Calculations with OFR2 (VASP) were used to establish which biaxial strain in the (110) plane brings the volume per atom of AlP (zinc blende) to 20.26 Å³, with a tolerance of 0.03 Å³. Runs are restricted to -1, -0.5, 0, +0.5 and +1 %.

A value of 20.38 Å³ is obtained in the first run, at 0 %. Because stretching a crystal usually gives it more volume, a result that is too high points to -0.5 % as the next setting. That run gives 20.24 Å³. The result meets the target of 20.26 Å³ within the tolerance, which ends the search.